Identification among crystals of space group Pmm2 of a crystal with a given Young's modulus

The question addressed here is which of 14 crystals of space group Pmm2 reaches a Young's modulus of 90 GPa, with a tolerance of 5 GPa. It is answered by calculating the Young's modulus with PET-OMat-S in UPET, candidate by candidate.

For each candidate, the volume per atom is available from earlier work and appears in the table below.

| candidate | volume per atom (Å³) |
|---|---|
| ZnFeNiAu | 13.79 |
| Si5Sn3 | 25.66 |
| TaNb3As2P2 | 16.96 |
| Fe3Ni5 | 11.11 |
| NiPdSiGe | 13.87 |
| Si3Sn4Pb | 30.58 |
| NiCu2Ag | 13.07 |
| Co2NiPtSi4 | 12.28 |
| Ga3In3As5P | 26.13 |
| HfTiCuBi3 | 22.93 |
| ZnFeNiAg | 13.64 |
| RuMoSiGe | 14.05 |
| NiAg3 | 16.01 |
| Co4NiCu5Pt2 | 12.20 |

Among crystals of space group Pmm2, earlier results indicate that a larger volume per atom mostly goes with a lower Young's modulus. The choice of candidates follows this trend. The first candidate is ZnFeNiAg, whose Young's modulus comes out as 115 GPa. That is too high, so the next candidate has a larger volume per atom: TaNb3As2P2, at 16.96 Å³. It gives 245 GPa. The result for TaNb3As2P2 runs against the expected trend, moving away from the target. The volume per atom therefore offers only partial guidance, and the search continues. With the value too high, Ga3In3As5P is chosen next for its larger volume per atom of 26.13 Å³. The calculation returns 76 GPa. From the last two results, a linear estimate suggests a volume per atom of about 25.37 Å³. The nearest candidate still available is Si5Sn3, with a volume per atom of 25.66 Å³. It returns 87 GPa. This crystal therefore meets the target of 90 GPa within the tolerance and is the one sought.